The search looks for the pressure that brings the band gap of TiSnPb2O6 (P4/mmm) to 3.33 eV within 0.01 eV, using GLLB-SC calculations in GPAW. Structure relaxation was done separately, with PBEsol. Each run must use one of the following settings: 0, 5, 10 and 15 GPa.

The search starts at 0 GPa with a result of 3.40 eV.

The value from the first run, made at an end of the range, is too high. The settings left all lie on one side. The next run uses 10 GPa and yields 3.33 eV.

With this result inside the tolerance, the search for 3.33 eV is complete.